Matching a wanted formation energy among crystals that contain indium

The task is to find, among 13 crystals that contain indium, a crystal whose formation energy is −0.89 eV/atom to within 0.04 eV/atom. Each candidate is calculated in turn with MACE-MPA-0, using MACE 0.3.16. For every candidate the volume per atom is known from earlier calculations, and the table below summarises these values.

| candidate | volume per atom (Å³) |
|---|---|
| GaInAg2TeSe3 (P1) | 28.9 |
| InAu2Sb (Pmmn) | 23.8 |
| ZnAl6In3 (P1) | 20.4 |
| ScAl2InN4 (P3m1) | 12.8 |
| Ga2InSb3 (R3) | 31.8 |
| GaIn3Sb4 (P-43m) | 34.4 |
| Al2InN3 (Cmc2_1) | 12.1 |
| Ti2InFe4As (R-3m) | 13.1 |
| LiInSe2 (I-42d) | 26.9 |
| ScIn2Cu3O6 (C2/m) | 14.0 |
| ScInC3N6 (R3c) | 14.2 |
| AlInSbN (P3m1) | 22.3 |
| GaIn4As5 (R3m) | 28.6 |

Among crystals that contain indium, earlier results show that the formation energy is mostly higher when the volume per atom is larger, which gives us a sensible order in which to test the candidates.

We start with GaInAg2TeSe3, whose formation energy comes out as −0.42 eV/atom.

Since we are above the target, the next candidate should have a smaller volume per atom. We choose AlInSbN, whose volume per atom is 22.3 Å³, and get −0.07 eV/atom.

The rule of thumb fails for AlInSbN, whose result lies further from the target than before. The volume per atom alone does not settle the matter, and we carry on. Since we are above the target, the next candidate should have a smaller volume per atom. We choose Al2InN3, whose volume per atom is 12.1 Å³, and get −0.92 eV/atom.

That makes this crystal the one sought, and no further candidates need to be checked.